# Target change in volume per atom for LiGe2BiO6 (P4/mmm) through adjustment of the pressure

We want to find the pressure at which LiGe2BiO6 (P4/mmm) has a change in volume per atom of -1.619 %, give or take 0.200 %. The runs use PBE in VASP 6.6.1. We can run the calculation at 3, 6, 9 and 12 GPa, and at no other setting.

The search begins at 9 GPa, with a result of -4.592 %.

The value is below the target. With only one point we cannot tell the direction, so we try 3 GPa next and get -1.669 %.

With this result inside the tolerance, the search is complete. It took two runs in total.